Task: among 11 crystals that contain selenium, find one whose effective hole mass is 2.318 mₑ, within 0.030 mₑ. Candidates are computed one after another. We use PBE+D3(BJ) in VASP. The crystal structures were relaxed beforehand with PBEsol. Each candidate's band gap was calculated before. The values are listed here.

```
candidate           band gap (eV)
GeSnSe3S (P1)               1.398
Mg2Cd2Se3S (Cm)             1.561
ZnCdTeSe (Pmm2)             0.671
Zn3Hg2SeS4 (R3m)            0.551
Zn5CdSe2S4 (Cm)             1.465
Cd3HgSe2S2 (Pmm2)           0.362
Zn5Se4S (R3m)               1.405
NaLiSe2 (P-6m2)             0.349
Mg7PbTe2Se6 (Amm2)          1.845
GeSeS (P1)                  1.778
MgCdSeS (Cm)                1.631
```

We limit the rule to crystals that contain selenium. For these, earlier results show that a larger band gap mostly means a larger effective hole mass. The next candidate is chosen accordingly.

NaLiSe2 is calculated first. Its effective hole mass is 0.954 mₑ. The result lies below the target. So we move to a larger band gap. MgCdSeS, with 1.631 eV, gives 0.447 mₑ. MgCdSeS breaks the rule of thumb. Its result moved away from the target. The band gap does not settle the matter alone. We keep searching. We need a higher value and therefore a larger band gap. The next candidate, Mg7PbTe2Se6 (1.845 eV), yields 2.303 mₑ. That is the crystal we wanted. The search took three runs.